This search looks for the biaxial strain in the (001) plane at which the strain normal to the plane of Li4AgF5 (C2/m) hits -0.85 % to within 0.20 %, using PBEsol as implemented in VASP 6.6.1. Calculations can be done at -1.5, -0.75, +0.75 and +1.5 %, and at no other setting.

The first run, at -1.5 %, gives 1.54 %. The value so far is too high. Since a crystal that is stretched in a plane usually gets thinner across it, the next setting to try is -0.75 %, which gives 0.79 %. A linear estimate from the last two runs points to about +0.89 %. We run at the closest available setting, +0.75 %, and get -0.76 %. That meets the target of -0.85 % within the tolerance, so no further runs are needed.